### The pressure that gives InNiAg2 (P3m1) a chosen change in volume per atom

For InNiAg2 (P3m1), the aim is to locate the pressure at which the change in volume per atom equals −1.908 % within 0.200 %. The runs below were done with PBEsol in VASP. Calculations for this entry are available only at 2, 4, 6 and 8 GPa.

The opening run is made at 8 GPa and comes out at −6.131 %. The opening run sat at the end of the available range and fell short of the target. Only one direction is left to try, so 4 GPa follows, with a result of −3.381 %.

By a linear estimate from the last two runs, the target should lie near 1.9 GPa. Using the closest available setting, 2 GPa, gives −1.785 %. This meets the target of −1.908 % within the tolerance, and the search is complete.

For reference, every run mentioned so far appears below, in the sequence in which it was performed.

```
pressure (GPa)  change in volume (%)
8                             −6.131
4                             −3.381
2                             −1.785
```